**Finding the biaxial strain in the (001) plane that gives HfSiGeN4 (Cm) a target density**

The task is to find the biaxial strain in the (001) plane that gives HfSiGeN4 (Cm) a density of 7.097 g/cm³, to within 0.020 g/cm³. The runs use PBE in Quantum ESPRESSO. Calculations are available only at the following settings: -2.4, -1.2, 0, +1.2 and +2.4 %.

We start at 0 % and obtain 6.982 g/cm³. The value so far is too low. Since stretching a crystal usually lowers its density, the next run moves to -1.2 %, which gives 7.088 g/cm³. Here the result meets the tolerance, and the search ends.